This section asks which of 14 crystals that contain niobium reaches a formation energy of -0.84 eV/atom, to within 0.10 eV/atom. Candidates are calculated one by one with PBE in CP2K.

Earlier calculations give the mean nearest-neighbour distance of every candidate. These values are collected in the table below.

\begin{tabular}{lr}
\hline
candidate & mean nearest-neighbour distance (Å) \\
\hline
TaNbSiGe (Pmm2) & 2.6725 \\
TaNb3 (Fm-3m) & 2.8757 \\
LiNbSe3 (C2/m) & 2.6144 \\
Sr2NbSbO6 (P4/mmm) & 2.2347 \\
Nb2Pb4O9 (P-3m1) & 2.1364 \\
Nb2O5 (Pmmn) & 1.8657 \\
TaNb2P3 (Cm) & 2.5386 \\
Ti2NbN3 (P-3m1) & 2.1390 \\
Ta2Nb4C3N3 (Pc) & 2.2314 \\
NbW2 (P-3m1) & 2.7812 \\
HfTi2NbSi4 (Pmmm) & 2.6054 \\
TaNbC2 (C2/m) & 2.2216 \\
NbAlCo2 (P4/mmm) & 2.5257 \\
Hf2NbWO8 (Immm) & 2.0340 \\
\hline
\end{tabular}

For crystals that contain niobium, earlier results link mean nearest-neighbour distance and formation energy. Those with a larger mean nearest-neighbour distance mostly have a higher formation energy. This relation guides the choice.

1. TaNb3 is calculated first. The result is 0.01 eV/atom.
2. Since the result is too high, LiNbSe3 is chosen next for its smaller mean nearest-neighbour distance of 2.6144 Å. It yields -0.79 eV/atom.

This crystal is therefore the one that was sought.